Goal: find the biaxial strain in the (001) plane at which the density of VPtIrRe (Pmm2) equals 19.1 g/cm³ to within 0.1 g/cm³. Method: PET-MAD-S 1.6 calculations in UPET. The available settings are -4.5, -3, -1.5 and 0 %. Values between them cannot be run.

At 0 %, the first run gives 18.3 g/cm³.

The next run uses −3 % and gives 19.1 g/cm³. This choice follows from two facts: the value so far is too low, and stretching a crystal usually lowers its density.

The result meets the target of 19.1 g/cm³ within the tolerance. The search stops here.